### Which of the crystals of two elements has the wanted mean nearest-neighbour distance

The question was which of 13 crystals of two elements had a mean nearest-neighbour distance of 1.873 Å, within 0.040 Å. I calculated the mean nearest-neighbour distance for one candidate at a time with SevenNet-0+D3(BJ) in SevenNet. Each candidate's mean atomic mass was known in advance and is given here.

\begin{tabular}{lrr}
\hline
candidate & structure & mean atomic mass (u) \\
\hline
Ge3N4 & I-43d & 39.13 \\
CdCl2 & CdI2 type & 61.10 \\
Si3N4 & Fd-3m & 20.04 \\
CuI & zinc blende & 95.22 \\
InAs & zinc blende & 94.87 \\
GaS & P6\_3mc & 50.89 \\
Sb2S3 & R-3m & 67.94 \\
Sb2Se3 & R-3m & 96.09 \\
GeO2 & P3\_221 & 34.88 \\
Sb2Se3 & Pnma & 96.09 \\
Sb2Te3 & C2/m & 125.26 \\
ZrSe2 & P4\_2/nmc & 83.06 \\
MgI2 & CdI2 type & 92.70 \\
\hline
\end{tabular}

For crystals of two elements, a higher mean atomic mass had mostly gone with a larger mean nearest-neighbour distance in earlier results. I chose candidates with that in mind. The search began with Sb2Se3 (R-3m), for which I got 2.833 Å. The result was above the target, so the next candidate needed a lower mean atomic mass. I chose Si3N4 (20.04 u), which gave 1.806 Å. Joining the last two results with a straight line gave about 25.00 u for the mean atomic mass needed. I picked GeO2 (34.88 u), the nearest one left, and got 1.762 Å. The step to GeO2 led away from the target, against expectation, so the mean atomic mass did not tell the whole story. The search continued. Since the value was too low, I went for Ge3N4, with a higher mean atomic mass of 39.13 u. It came out at 1.856 Å. The result was within the tolerance, so the search among the crystals ended here after four runs.